# Density of GaBO3 (R-3c) as a function of strain along [0001] under uniaxial stress

Sought here is the strain along [0001] under uniaxial stress at which GaBO3 (R-3c) attains a density of 5.02 g/cm³, within 0.01 g/cm³, as calculated with PBEsol in ABINIT 10.8.3. For this search, the permitted settings are -1.6, -0.8, 0, +0.8 and +1.6 % and no others.

The first run, at 0 %, gives 4.97 g/cm³.

Because stretching a crystal usually lowers its density, a value that is too low calls for a move toward -0.8 %. The run there gives 4.99 g/cm³.

From a linear estimate through the last two runs, the target lies at about -2.00 %. The closest setting, -1.6 %, gives 5.02 g/cm³.

The target of 5.02 g/cm³ is met within the tolerance, and no further runs are needed.